Task: find the share of Hf replaced by Zr at which the Debye temperature of HfN (rock salt) reaches 521 K, within 6 K. Calculations use PET-OMAD-S in UPET. Runs can only be made at the following settings: 0, 25, 50, 75 and 100 %.

The first run, at 0 %, gives 495 K. Setting 50 % was chosen next. The first run, at the end of the available range, had given a value below the target, which leaves only settings on one side. The run with 50 % gives 540 K. By a linear estimate the target lies at about 29 %. The nearest setting, 25 %, is run next and gives 518 K. That meets the target of 521 K within the set tolerance, so no further runs are needed.